**How the share of As replaced by Sb must be set to reach the wanted lattice parameter c in BaPd2As2 (P4/mmm)**

Problem: at which share of As replaced by Sb does the lattice parameter c of BaPd2As2 (P4/mmm) reach 5.9265 Å, to within 0.0050 Å? This is answered by calculations with PET-MAD-S 1.6 in UPET 0.3.1. Calculations can only be run at the following settings: 0, 8.33, 12.5 and 25 %.

At 12.5 % the result is 5.9701 Å. Since the result exceeds the target and one run gives no direction, we next try 25 % and obtain 6.0295 Å. A straight line through the two latest results meets the target near 3.3 %, so the next run is at 0 %: 5.9240 Å. That is close enough to the target, so we stop here.

For reference, all of the runs are set out below in the order in which they were made.

\begin{tabular}{lr}
\hline
share replaced (\%) & c (Å) \\
\hline
12.5 & 5.9701 \\
25 & 6.0295 \\
0 & 5.9240 \\
\hline
\end{tabular}